The question is which of 13 crystals that contain sulfur reaches a mean nearest-neighbour distance of 2.470 Å, with a tolerance of 0.009 Å. PBE+D3(BJ) calculations in VASP test one candidate at a time. Already available for each candidate is its mean atomic mass, as follows.

```
candidate    structure  mean atomic mass (u)
InPTe2S2            C2                  77.5
Ti2Pt3Se8S2      P-3m1                  91.8
ReTeS              R3m                 115.3
AlIn2Te2S2        P3m1                  82.3
ZrSn2Se5S         P3m1                  84.0
Pt3Te3Se2S        P3m1                 128.7
HfVS4            P-3m1                  59.6
K2Ga2SeS3         P3m1                  49.1
As2Se2S             Cm                  68.0
Re2Mo2SeS7        P3m1                  72.3
TiNbSnS6          P3m1                  50.2
Hf3TiS8           P2/m                  70.0
PtSnSeS3          P3m1                  81.5
```

For crystals that contain sulfur, earlier results show that the mean nearest-neighbour distance is mostly larger when the mean atomic mass is higher, so the next candidate is chosen with that in mind. Calculated first, ZrSn2Se5S gives a mean nearest-neighbour distance of 2.683 Å. Too high, so the search moves to a lower mean atomic mass. K2Ga2SeS3, at 49.1 u, gives 2.449 Å. A linear estimate puts the target near a mean atomic mass of 52.2 u, so TiNbSnS6, the nearest remaining at 50.2 u, comes next. The result is 2.484 Å. After three runs, the search ends without a match. The results and the search rule point to a mean atomic mass between 49.1 u and 50.2 u, and none of the remaining untried candidates lies in that range. The closest was TiNbSnS6, with 2.484 Å.